## Finding the right formation energy among crystals that contain zirconium

This section looks for a crystal among 14 crystals that contain zirconium whose formation energy is −0.653 eV/atom, give or take 0.100 eV/atom. Candidates are calculated one by one with SevenNet-l3i5 in SevenNet 0.13.0. The table below summarizes what earlier calculations give for the volume per atom of each candidate.

| candidate | structure | volume per atom (Å³) |
|---|---|---|
| ZrGeO4 | P-4m2 | 11.2 |
| CaZr2SnSe6 | P4/mmm | 29.0 |
| ZrAsN2Cl | I-4m2 | 16.7 |
| LiZrNbAg | Pmm2 | 18.4 |
| ZrB2 | P6/mmm | 10.4 |
| Zr3Au4Pb2 | P-62m | 21.2 |
| ZrSnS4 | Pc | 21.2 |
| ZrHf6TiN8 | Cm | 11.6 |
| ZrW2Si2 | I4/mmm | 17.3 |
| ZrHfTi2O8 | Pmm2 | 10.3 |
| Zr4TaNbW2C8 | P-1 | 11.9 |
| ZrHfSiGeO8 | I-4 | 10.4 |
| ZrHfSi2O8 | C222 | 11.7 |
| ZrHfO4 | Pmmn | 11.5 |

Earlier results for crystals that contain zirconium show that those with a larger volume per atom mostly have a higher formation energy, which helps guide the choice here.

We begin with Zr3Au4Pb2, whose formation energy comes out as −0.211 eV/atom.

Since the result is above the target, the next candidate should have a smaller volume per atom. We pick LiZrNbAg (18.4 Å³), which gives 0.227 eV/atom.

Contrary to expectation, LiZrNbAg takes us further from the target. The volume per atom is evidently not the whole story, and the search continues. Since the result is above the target, the next candidate should have a smaller volume per atom. We pick Zr4TaNbW2C8 (11.9 Å³), which gives −0.604 eV/atom.

That settles it: this is the crystal the search set out to find.